### Which strain along [100] under uniaxial stress gives SnSiO4 (P2_1) the wanted density?

For SnSiO4 (P2_1), the task is to find the strain along [100] under uniaxial stress at which the density comes to 3.93 g/cm³, give or take 0.01 g/cm³. The runs were done with PBEsol in VASP. Since the calculations can only be done at 0, +1.2, +2.4 and +3.6 %, the question really comes down to which of these settings gets closest.

The first run, at +3.6 %, gives 3.87 g/cm³.

The current result is too low, and stretching a crystal usually lowers its density. Putting those two together, the next setting to try was +1.2 %. It gave 3.94 g/cm³.

This result is within the tolerance, which ends the search.